Effective hole mass of SiC (P6_3mc) as a function of strain along [0001] under uniaxial stress

At which strain along [0001] under uniaxial stress does the effective hole mass of SiC (P6_3mc) reach 0.70 mₑ, within 0.01 mₑ? Calculations with GLLB-SC in GPAW answer this. Structure relaxation was done with PBEsol prior to the calculations listed here. The data set covers -1.5, 0, +1.5 and +3 % and no other settings.

First run: at 0 %, 0.60 mₑ. Too low. A single run gives no direction, so we try +1.5 %. The result is 0.67 mₑ.

Still short of the target. We continue in the same direction to +3 %, which gives 0.70 mₑ. That is within the tolerance. In total the search took three runs.